Dependence of the volume per atom of Ni2Pd2SiGe3 (Pm) on biaxial strain in the (001) plane

Aim: to find the biaxial strain in the (001) plane at which the volume per atom of Ni2Pd2SiGe3 (Pm) reaches 14.414 Å³, within 0.030 Å³. Method: PBEsol calculations in the unnamed plane-wave code. Calculations can be carried out at the following settings only: -3, -1.5, 0, +1.5 and +3 %.

An initial run at 0 % returns 14.225 Å³. The current result is too low. It is known that stretching a crystal usually gives it more volume, so the search moves to +3 %, where the value is 14.568 Å³.

On a linear estimate the target lies at about +1.7 %. Of the settings available, +1.5 % is nearest. It gives 14.400 Å³. This is within the tolerance, and the search ends.